# Searching among crystals of 5 elements for a crystal with a chosen maximum zone-centre phonon frequency without LO shift

Target for this search: a maximum zone-centre phonon frequency without LO shift of 414.35 cm⁻¹, within 10.00 cm⁻¹, among 12 crystals of 5 elements. Candidates are calculated in turn with PET-MAD-S 1.6 in UPET 0.3.1.

Listed here is mean nearest-neighbour distance for the candidates, as found in earlier calculations.

```
candidate            mean nearest-neighbour distance (Å)
Zn2Hg2TeSe2S (P3m1)                               2.5080
ZnCu5BiAsP2 (Amm2)                                2.4138
Ga2InSb3As2P4 (P1)                                2.4899
Hf2Mo3SiCN3 (Imm2)                                2.1599
Y4AlGaIn4N10 (Pm)                                 2.2417
CsRbInAgCl6 (F-43m)                               2.7822
Li2HgSiTeSe3 (Cm)                                 2.4254
AlInHgTe2S2 (C2)                                  2.4562
CsKTlAgCl6 (P4/nmm)                               2.8383
AlGaCu2SeS3 (P1)                                  2.2946
YInMoSnS8 (I-4m2)                                 2.3594
Lu4AlGaIn4N10 (Pm)                                2.2656
```

Guiding the choice is a rule from earlier results for crystals of 5 elements: as mean nearest-neighbour distance rises, maximum zone-centre phonon frequency without LO shift mostly falls.

Starting with CsRbInAgCl6, the calculation gives 291.57 cm⁻¹.

The value lies below the target. A candidate with a smaller mean nearest-neighbour distance is needed. Zn2Hg2TeSe2S, at 2.5080 Å, gives 297.37 cm⁻¹.

Too low. Next is YInMoSnS8, whose mean nearest-neighbour distance of 2.3594 Å is smaller, with a result of 503.53 cm⁻¹.

Next, Li2HgSiTeSe3 is chosen, since its mean nearest-neighbour distance of 2.4254 Å lies nearest to the 2.4237 Å given by a straight line through the last two results. It gives 421.05 cm⁻¹.

This crystal is the one that was looked for, and the search ends here.